Which of 11 copper vacancies has a defect formation energy of 1.19 eV, within 0.05 eV? To find out, I calculated the defect formation energy for one candidate at a time. I used PBEsol in VASP.

For each candidate, the maximum shift of a host atom is already known from earlier work. The table shows these values.

```
candidate,crystal structure,defect,max. shift of a host atom (Å)
LuCu5,I-4m2,"Cu vacancy (16-fold site), −2% biaxial strain in the (001) plane, cell of 23 atoms",0.045
KCu4S3,P4/mmm,"Cu vacancy, cell of 31 atoms",0.149
CuP2,P2_1/c,"Cu vacancy, cell of 23 atoms",0.172
KCu4Se3,P4/mmm,"Cu vacancy, cell of 31 atoms",0.214
CeCu2Si2,I4/mmm,"Cu vacancy, cell of 24 atoms",0.096
MgCuSb,I-4m2,"Cu vacancy, −1.5% biaxial strain in the (001) plane, cell of 23 atoms",0.231
Al2Cu,Cmmm,"Cu vacancy, cell of 35 atoms",0.084
Al3Cu3AgPt5,P2/m,"Cu vacancy (next to 4 Al and 8 Pt), cell of 23 atoms",0.122
SrLuCuS3,Cmcm,"Cu vacancy, cell of 35 atoms",0.072
Mg6CuSb,Amm2,"Cu vacancy, cell of 31 atoms",0.123
ZrCu5,F-43m,"Cu vacancy (16-fold site), cell of 23 atoms",0.026
```

We use a trend to guide the search. For copper vacancies, earlier results link a larger maximum shift of a host atom to a lower defect formation energy in most cases.

The first candidate is the Cu vacancy in ZrCu5. Its defect formation energy comes out as 1.74 eV. Since the value is too high, the search moves to a larger maximum shift of a host atom. The next candidate is the Cu vacancy in Al2Cu, with 0.084 Å. It gives 0.82 eV. Following a linear estimate, the target should lie at a maximum shift of a host atom of about 0.061 Å. No remaining crystal is closer to this than the Cu vacancy in SrLuCuS3, at 0.072 Å. Its result is 1.21 eV. The target of 1.19 eV is met within the tolerance. The search over crystals took three runs.